This search looks for the biaxial strain in the (001) plane that brings the mean nearest-neighbour distance of Al8Cu3Ir (C222) to 2.549 Å, to within 0.002 Å, using r2SCAN calculations in GPAW. Only the settings 0, +1, +2 and +3 % are supported for runs.

A first calculation at +3 % gives 2.560 Å.

The result is too high, and because stretching a crystal usually moves its atoms apart, the search moves to +2 %. This run gives 2.548 Å. The result matches the target 2.549 Å within the tolerance, so no further runs are needed.